The task was to find, among 10 crystals of space group P3m1 that contain antimony, one whose mean nearest-neighbour distance was 2.6903 Å within 0.0080 Å. Candidates were calculated one at a time with MS2 in GPAW 26.7.0.

Each candidate's mean atomic mass, known beforehand, is listed here.

```
candidate   mean atomic mass (u)
Al2GaSbP2                  51.23
Al2InSb2As                 81.20
AlGaSbP                    62.36
AlIn3SbAs3                 89.75
Ga6SbAs5                   76.23
Al2SbAs                    62.66
GaInSb2                   107.02
GaAlSb2                    85.06
AuSbS2                     95.71
Ga2SbAs                    84.03
```

Among crystals of space group P3m1 that contain antimony, earlier results had shown that the mean nearest-neighbour distance was mostly larger where the mean atomic mass was higher. We used this to pick candidates.

First, AlGaSbP was calculated and gave 2.4538 Å. The value fell short of the target, so we moved to a higher mean atomic mass and took GaInSb2 (107.02 u), which gave 2.6947 Å. It met the target of 2.6903 Å, so no further crystals were examined.